### Finding the biaxial strain in the (0001) plane that gives TiTaNb2Co8 (R3m) the volume per atom we want

We want to find the biaxial strain in the (0001) plane at which TiTaNb2Co8 (R3m) has a volume per atom of 12.22 Å³, give or take 0.05 Å³. To get there, we run r2SCAN in VASP 6.6.1. The runs are limited to -3, -1.5, 0, +1.5 and +3 %, with nothing in between.

We start at -3 % and get 11.78 Å³. We know that stretching a crystal usually gives it more volume. With the current value too low, the sensible next step is 0 %, and that gives 12.24 Å³.

This result meets the target within the tolerance, and with two runs made, we're finished. To hit 12.22 Å³ exactly, interpolation between the runs suggests about -0.13 %.